## Biaxial strain in the (0001) plane as a means to set the mean nearest-neighbour distance of Cd2PI (R3m)

At which biaxial strain in the (0001) plane does the mean nearest-neighbour distance of Cd2PI (R3m) come to 2.6227 Å, within 0.0010 Å? This is answered with PBE+D3(BJ) in SIESTA. The calculations cover only the settings -1.5, -0.75, 0, +0.75 and +1.5 %.

The search starts at 0 %. This gives 2.6092 Å. So far the value is too low. It is known that stretching a crystal usually moves its atoms apart. The search therefore moves to +1.5 %, which gives 2.6221 Å. This lies close enough to the target of 2.6227 Å. The search stops after two runs.